Using SevenNet-0 in SevenNet, we calculate the density of 12 crystals of space group Cmcm one by one until a value of 8.08 g/cm³, within 0.20 g/cm³, is found.

The table below gives the mean atomic mass of each candidate, which is known beforehand.

```
candidate  mean atomic mass (u)
CaSi                       34.1
NaNbO3                     32.8
SiGe3                      61.5
CoSO4                      25.8
VCrO4                      27.8
Zr3N2O3                    43.7
YRe2SiC                   100.3
AlCoRu                     62.3
TiCrB3                     26.5
CaRuO3                     37.8
ZrAl2O5                    28.1
CuSO4                      26.6
```

To guide the choice, we rely on earlier results for crystals of space group Cmcm: in these, a higher mean atomic mass is mostly found together with a higher density.

We begin with NaNbO3, whose density comes out at 4.40 g/cm³.

Too low. Following the rule of thumb, we move to a higher mean atomic mass and calculate AlCoRu (62.3 u), which gives 8.14 g/cm³.

Since the result falls within the tolerance, the search ends with this crystal.